# Finding the share of Al replaced by Zn that gives Al4AsP3 (Pm) the lattice parameter b we want

At what share of Al replaced by Zn does the lattice parameter b of Al4AsP3 (Pm) reach 3.8664 Å, to within 0.0030 Å? In this example we answer that question with LDA calculations in CP2K. Each calculation has to use one of the settings listed here: 0, 6.25, 12.5 and 25 %.

Our first calculation is at 6.25 %. The result is 3.8337 Å. The value is too low, but with only one run we do not yet know which direction to take. A second run at 12.5 % gives 3.8273 Å. That step took us away from the target, so the next run is at 0 %, on the other side. This gives 3.8674 Å. This is within the tolerance, so the search ends here.